## Finding the biaxial strain in the (001) plane that gives PbO2 (Pa-3) a target density

For PbO2 (Pa-3) we ask which biaxial strain in the (001) plane gives a density of 10.23 g/cm³ within 0.01 g/cm³. The answer comes from a series of mBEEF calculations carried out in VASP. The available settings are -1, -0.5, 0, +0.5 and +1 %, and no others can be used for a run.

The starting run at +0.5 % comes out at 10.14 g/cm³. The value so far is too low. Since stretching a crystal usually lowers its density, the next run uses -0.5 %, which gives 10.22 g/cm³. Since this lies within the tolerance, we stop here.